The 12 crystals that contain tantalum are searched for a formation energy of -0.5538 eV/atom, within 0.1000 eV/atom, by calculating one candidate at a time with PBE in VASP. Earlier calculations provide the mean nearest-neighbour distance of every candidate, listed below.

```
candidate           mean nearest-neighbour distance (Å)
TaAlN (P4/nmm)                                     2.32
Ta5NbB4 (P4/m)                                     2.24
KTa2HO6 (R3)                                       1.88
Ta6CN2 (P-31m)                                     2.17
HfTa2CrN4 (P3m1)                                   1.98
TaMoN (P4/nmm)                                     2.19
Ba2ScTaO6 (P4/mmm)                                 2.19
CaTa2PbO6 (I-42m)                                  2.16
ZrTa2Nb2WN6 (P-6)                                  2.09
TaAl (Cmmm)                                        2.83
LaTaO4 (R-3m)                                      2.14
TaNbSiC (R3m)                                      2.33
```

In earlier results for crystals that contain tantalum, the formation energy is mostly higher where the mean nearest-neighbour distance is larger. Candidates are chosen accordingly. Starting with TaNbSiC gives -0.4260 eV/atom. The result is too high, so TaAlN follows, with a smaller mean nearest-neighbour distance of 2.32 Å. It yields -0.5767 eV/atom. The value falls inside the tolerance, so the search stops with this crystal.